A survey of crystals of space group P-43m for a chosen transverse speed of sound

We search among 14 crystals of space group P-43m for one whose transverse speed of sound equals 2.2 km/s to within 0.1 km/s. Each candidate is calculated in turn, using MACE-MPA-0+D3(BJ) in MACE 0.3.16.

The following table gives the known mean atomic mass of each candidate.

```
candidate	mean atomic mass (u)
Hf4Si3GeO16	46.95
In4SbP3	84.25
In4PN3	66.53
Si3SnC4	31.38
Al4As3P	45.46
Ti4Co4SbAs3	64.48
SiSn3C4	54.03
Al4Sb3As	68.52
Hf3SnO8	65.18
Zr3TiNi4Ge4	70.57
Al4AsP3	34.47
ZrTi3Ni4Ge4	63.34
Ti4Ni4SiGe3	56.02
In4As3P	89.38
```

Among crystals of space group P-43m, a higher mean atomic mass has mostly gone together with a lower transverse speed of sound in earlier results, and the search uses this to decide which candidate to try. For the first candidate, SiSn3C4, the transverse speed of sound is found to be 3.3 km/s. Being above the target, the result points toward a higher mean atomic mass, so we calculate Zr3TiNi4Ge4 (70.57 u) and find 3.2 km/s. That result is too high, so a crystal with a higher mean atomic mass comes next: In4As3P, whose mean atomic mass is 89.38 u. It gives 2.0 km/s. A linear estimate from the last two results places the target at a mean atomic mass of roughly 86.24 u. Among those left, In4SbP3, with 84.25 u, is nearest, and its result is 2.2 km/s. Because this result meets the target of 2.2 km/s within the tolerance, this crystal is the one the search was after.